Question: which of 12 crystals of space group Pmm2 has a Fermi velocity of 2.959 ×10⁵ m/s, within 0.200 ×10⁵ m/s? We calculate the Fermi velocity with LDA (VWN) in FLEUR MaX-R8.1, one candidate at a time. The crystal structures were relaxed beforehand with PBE, a different method from the one used here.

The table lists the known mean atomic mass of each candidate.

```
candidate  mean atomic mass (u)
MgCuPCl                    38.6
WMoSiN                     80.5
CrWSiN                     69.5
MnCo2Au                    92.4
MnAuIr2                   159.1
NiCuIrRu                  103.9
YHf2V                     124.2
MnNi2Au                    92.3
GaBSbP                     58.3
MnFe2Au                    90.9
WMoN2                      77.0
Zn3In                      77.7
```

For crystals of space group Pmm2, earlier results point one way: a higher mean atomic mass mostly comes with a lower Fermi velocity. The choice of candidate follows this.

Starting with MnAuIr2, we get a Fermi velocity of 2.615 ×10⁵ m/s. The value falls short. A lower mean atomic mass should help, so NiCuIrRu, at 103.9 u. It gives 3.045 ×10⁵ m/s. That settles it. This crystal is the one looked for.